Which of 12 crystals of space group P3m1 has a phonon-limited hole mobility at 300 K of 109.77 cm²/(V s), within 10.00 cm²/(V s)? We calculate the phonon-limited hole mobility at 300 K for one candidate at a time, with PBEsol in Quantum ESPRESSO. For the mobility, the bands were fitted to HSE06 in VASP, and the electron–phonon couplings come from a GGA in Quantum ESPRESSO.

For each candidate, the effective hole mass comes from earlier calculations. They are listed here.

```
candidate	hole mass (mₑ)
GaBSbP	0.2
Al3AsP2	0.3
Al2GaN3	0.7
MgBeSe2	0.5
GaAlP2	0.3
AlB2PN2	0.4
Al2AsP	0.3
AlInP2	0.3
SrGaGeH	0.2
SiC	0.6
ZnBeTeSe	0.3
YScN2	0.4
```

The choice follows a trend seen in earlier results for crystals of space group P3m1. In these crystals, the phonon-limited hole mobility at 300 K mostly falls as the effective hole mass rises. A larger effective hole mass usually means a lower phonon-limited hole mobility at 300 K.

The search begins with Al2GaN3. The calculation gives 31.55 cm²/(V s). The result is below the target. We turn to a crystal with a smaller effective hole mass: SiC, at 0.6 mₑ. Its result is 116.53 cm²/(V s). That is close enough to 109.77 cm²/(V s). The search among the crystals ends here.